Among 8 crystals of space group R3m that contain tellurium, we look for one with a bulk modulus of 44 GPa, to within 1 GPa. Candidates are calculated one after another with r2SCAN in the unnamed code.

Previous calculations provide the formation energy of all candidates. They are collected in the following table.

| candidate | formation energy (eV/atom) |
|---|---|
| ZnBe3Te2S2 | -0.7144 |
| Cd3HgTe3S | -0.4977 |
| Sn4TeSeS6 | -0.4375 |
| Sn4Te3S5 | -0.3318 |
| HgCdTe2 | -0.3794 |
| Cd2TeSe | -0.6455 |
| HgZnTe2 | -0.3595 |
| MgHgTe2 | -0.6195 |

Earlier results for crystals of space group R3m that contain tellurium show that those with a higher formation energy mostly have a lower bulk modulus. This guides the choice of the next candidate.

The first candidate is Sn4Te3S5. Its bulk modulus comes out at 37 GPa. The last result is too low, so the next candidate has a lower formation energy: Sn4TeSeS6, with -0.4375 eV/atom. It gives 42 GPa. Fitting a straight line to the last two results gives a formation energy of roughly -0.4798 eV/atom. Of those left, Cd3HgTe3S (-0.4977 eV/atom) is nearest, and its value is 41 GPa. The rule of thumb fails for Cd3HgTe3S, whose result moved away from the target. So the formation energy is not sufficient as a guide, and the search proceeds. To raise the result, Cd2TeSe is taken next, with a lower formation energy of -0.6455 eV/atom. It gives 45 GPa. The tolerance is met, and the search ends with this crystal.